The aim here is to find at which pressure the lattice parameter c of MgTiO3 (P4mm) comes to 4.17 Å, within 0.02 Å. I answer this with r2SCAN calculations in VASP 6.6.1. Calculations can be carried out only at the following settings: 0, 2.5, 5 and 10 GPa.

I started the search at 0 GPa, which gave 4.54 Å. Given that pressure usually shortens the lattice parameters, and that the value so far was too high, the appropriate next setting was 2.5 GPa. At this setting I found 4.43 Å. From a linear estimate through the last two points, the target should lie at roughly 8.4 GPa. I chose 10 GPa as the nearest available setting, which gave 4.16 Å. The result agrees with the target within the tolerance, and the search was complete after three runs.